# Selecting a crystal from films that contain tungsten by its net spin moment per atom

Among 12 films that contain tungsten, a crystal with a net spin moment per atom of 0.47 μB is sought, with a tolerance of 0.02 μB. Each candidate is calculated in turn, using PBEsol in GPAW. The table below lists the mean nearest-neighbour distance for each candidate. The values come from earlier calculations.

| candidate | crystal structure | film | mean nearest-neighbour distance (Å) |
|---|---|---|---|
| TaWMo3C5(010) | – | 14 Å, Ta at the surface | 2.15 |
| NiWO4(001) | P2/c | 9.8 Å | 1.85 |
| Mn2AlW(110) | Heusler | 6.2 Å | 2.49 |
| NbWMo3C5(010) | – | 14 Å, Nb at the surface | 2.15 |
| VW2Si6(010) | Immm | 3.9 Å | 2.49 |
| Co3W(0001) | P6_3/mmc | 4.0 Å | 2.38 |
| CoWSi(110) | – | 8 Å, W at the surface | 2.31 |
| VWSi4(0001) | – | 9 Å, V at the surface | 2.49 |
| Fe3W(111) | Cu3Au type | 6.2 Å | 2.50 |
| Co3W2Si4(111) | – | 9 Å, W at the surface | 2.31 |
| CrW2Sn6(0001) | – | 7 Å, W at the surface | 2.81 |
| VWMo3C5(010) | – | 14 Å, V at the surface | 2.12 |

Among films that contain tungsten, a larger mean nearest-neighbour distance mostly goes with a larger net spin moment per atom, as earlier results show. The search uses this to choose the next candidate. Mn2AlW(110) is calculated first. The result is 0.63 μB. Since the result lies above the target, a crystal with a smaller mean nearest-neighbour distance is taken next: CoWSi(110), at 2.31 Å, which gives 0.20 μB. A straight line through the last two results puts the target at a mean nearest-neighbour distance of about 2.42 Å. Of the crystals left, Co3W(0001) comes nearest (2.38 Å) and gives 0.48 μB. This crystal is therefore the one that was sought.